Calculations with PET-MAD-S 1.6 in UPET 0.3.1, carried out for one candidate at a time, are used to find which of 12 crystals that contain arsenic has a mean nearest-neighbour distance of 2.3289 Å within 0.0200 Å.

Already known for all candidates is the mean atomic mass, shown in the table below.

| candidate | structure | mean atomic mass (u) |
|---|---|---|
| InIrAs | half-Heusler | 127.3 |
| AlIn3SbAs3 | Amm2 | 89.7 |
| Ga4InAs4N | R3m | 70.7 |
| InHgAsS3 | Cc | 81.1 |
| Ga2In4As3N3 | Cm | 72.1 |
| GaAs | Pa-3 | 72.3 |
| YScAs2 | P4/mmm | 70.9 |
| AlGaInAs3 | Cm | 72.7 |
| Ga2In2Sb3As | Pmm2 | 101.2 |
| AlGa3AsP3 | R3m | 50.5 |
| Al2GaBAs4 | P3m1 | 54.3 |
| AlGa5As3N3 | Pm | 53.5 |

Earlier results for crystals that contain arsenic show that those with a higher mean atomic mass mostly have a larger mean nearest-neighbour distance. This trend guides the choice of candidates.

Calculated first, GaAs has a mean nearest-neighbour distance of 2.4074 Å.

As the result exceeds the target, the next candidate has a lower mean atomic mass. This is Ga4InAs4N, at 70.7 u, which gives 2.3165 Å.

The result matches the target of 2.3289 Å within the tolerance, so this is the crystal that was looked for.